For NbO2 (I4_1/amd) we are looking for the biaxial strain in the (001) plane that gives a density of states near the Fermi level of 0.27 states/eV per atom, with a tolerance of 0.01 states/eV per atom. The calculations use r2SCAN in VASP 6.6.1. The list of possible settings is short: -3, -1.5, 0, +1.5 and +3 %. Nothing outside that list can be run.

A first run at 0 % gives 0.24 states/eV per atom. The value is below the target, and one point doesn't show us the direction. A second run at -3 % gives 0.20 states/eV per atom. We moved away from the target there. So the next run is on the other side, at +1.5 %, and gives 0.27 states/eV per atom. Close enough, so no further runs are needed.